## The volume per atom of Ba2ZnHgO4 (P4/mmm) as a function of biaxial strain in the (001) plane

Using MACE 0.3.16 with MACE-MPA-0, we search for the biaxial strain in the (001) plane giving Ba2ZnHgO4 (P4/mmm) a volume per atom of 18.87 Å³, within 0.05 Å³. Any run has to use one of -2, -1, 0, +1 and +2 %.

Starting at +2 %, the calculation yields 19.94 Å³. The value so far is too high. Since stretching a crystal usually gives it more volume, the next run uses +1 %, which gives 19.67 Å³.

The linear estimate from the last two runs is about -2.0 %. At -2 %, the nearest setting available, the result is 18.88 Å³. Since this falls within the tolerance, no further run is needed.